The task is to find the biaxial strain in the (100) plane at which Si3GeO8 (C2/m) has a band gap of 3.97 eV, within 0.04 eV. Each trial is an LDA calculation in Quantum ESPRESSO 7.5. All geometries were taken from earlier relaxations with PBEsol. Runs are available at -1, 0, +1 and +2 % only, so the answer must be sought among these settings.

A first calculation at 0 % yields 3.85 eV. This is too low, and a single run cannot tell us which way to go, so a second run is made at −1 %. It gives 4.05 eV. The search therefore ends without a setting that satisfies the tolerance. Settings −1 % and 0 % are neighbours and their results bracket 3.97 eV, yet both miss it by too much. The best we can offer is −1 %, with 4.05 eV, and a linear estimate puts the target at about −0.6 %.